Screening films that contain lead for a target ionisation energy

Here we search among crystals. There are 13 films that contain lead to choose from. We want an ionisation energy of 5.913 eV (within 0.100 eV). Each calculation uses GPAW with HSE06@PBE and covers one candidate. The crystal structures were relaxed beforehand, with r2SCAN.

The table below lists the band gap for each candidate. These values come from earlier calculations.

| candidate | crystal structure | film | band gap (eV) |
|---|---|---|---|
| PbSe(001) | rock salt | 12.4 Å | 1.431 |
| Pb3Se2S(11-20) | P-3m1 | 8.5 Å | 1.748 |
| MgPbSe2(11-20) | R-3m | 4.1 Å | 3.007 |
| PbSbAsO6(11-20) | P312 | 5.2 Å | 4.693 |
| Pb2SeS(100) | P4/nmm | 6.4 Å | 1.121 |
| PbHBrO(100) | Pnma | 7.3 Å | 3.876 |
| HgPbS2(11-20) | R3m | 8.2 Å | 2.173 |
| Pb6Te5Se(10-10) | P-3m1 | 7.8 Å | 1.078 |
| CdPbSe2(10-10) | P6_3mc | 3.7 Å | 1.882 |
| SnPbTeSe(11-20) | R3m | 8.8 Å | 1.297 |
| Ca2PbO4(010) | Pbam | 4.9 Å | 3.141 |
| SnPb2Te2Se(11-20) | P-3m1 | 8.9 Å | 1.169 |
| Pb4TeSeS2(100) | C2/m | 14.0 Å | 1.713 |

We can use a trend seen in films that contain lead. Those with a larger band gap mostly have a higher ionisation energy.

We start with SnPb2Te2Se(11-20). The result is 4.814 eV. Since the value is too low, a crystal with a larger band gap is chosen next. This is HgPbS2(11-20), with 2.173 eV, and it gives 5.740 eV. To bring the value up, the next candidate has a larger band gap: MgPbSe2(11-20) (3.007 eV). The result is 5.779 eV. With the result below the target, the search moved to Ca2PbO4(010), whose band gap is larger at 3.141 eV, and obtained 6.082 eV. So far, nothing fits. Our rule, applied to the results, narrows the band gap to the range from 3.007 eV to 3.141 eV. We have no untried crystal in that range. The best we found was MgPbSe2(11-20), at 5.779 eV.